For Mg3ZnO4 (Cmmm), which share of Mg replaced by Ge brings the lattice parameter c to 3.275 Å, give or take 0.010 Å? We find out by running PBE in GPAW. Calculations can be done at 0, 33.3, 66.7 and 100 % and at no other settings.

Our first calculation is at 0 %, and it gives 3.024 Å. We started at the edge of the range and landed too low. From here the search can only go one way, so we try 33.3 %. This gives 3.102 Å. Right direction, too small a step. Going on to 100 % gives 3.278 Å. That is within the tolerance, so the search ends here after three runs.